## Tuning the density of WMoSi4 (C2/m) by biaxial strain in the (001) plane

The question here is the biaxial strain in the (001) plane at which the density of WMoSi4 (C2/m) comes to 7.76 g/cm³, within 0.01 g/cm³. It is answered by calculations with PBE in GPAW. Calculations can be done at 0, +0.75, +1.5 and +2.25 % and at no other setting.

The search begins at 0 %, with a result of 7.94 g/cm³.

It is known that stretching a crystal usually lowers its density. With the current value too high, the search continues at +1.5 %, which yields 7.76 g/cm³. With this value the target of 7.76 g/cm³ is met, and no further run is needed.